### Tuning the mean nearest-neighbour distance of V3Ag (Cu3Au type) by varying the pressure

A value of the pressure is looked for at which the mean nearest-neighbour distance of V3Ag (Cu3Au type) lies within 0.0020 Å of 2.6903 Å. The calculations are done in VASP with PBEsol. For this question, the settings at which runs can be carried out are 0, 2.5, 5 and 7.5 GPa, and no others.

The search is started at 0 GPa, where 2.7020 Å is obtained. A value that is too high has been obtained. As pressure usually brings the atoms closer together, the next run is made at 5 GPa. This run yields 2.6789 Å. A straight line through the last two runs reaches the target at about 2.5 GPa. The nearest setting available is 2.5 GPa, where 2.6901 Å is obtained. The required accuracy has been reached, and the search is finished with three runs.